**Tuning the density of HgTe (zinc blende) by share of Te replaced by S**

At which share of Te replaced by S does the density of HgTe (zinc blende) come to 7.50 g/cm³, within 0.01 g/cm³? Calculations with r2SCAN in VASP answer this. Runs are available only at the following settings: 0, 25, 50, 75 and 100 %.

The first run, at 50 %, gives 7.59 g/cm³. That is too high. One run does not show which way to go, so a second run follows at 25 %. It gives 7.63 g/cm³. The result got further from the target, so the next try is at 75 %, on the other side, with a result of 7.50 g/cm³. That falls within the tolerance, which completes the search in three runs.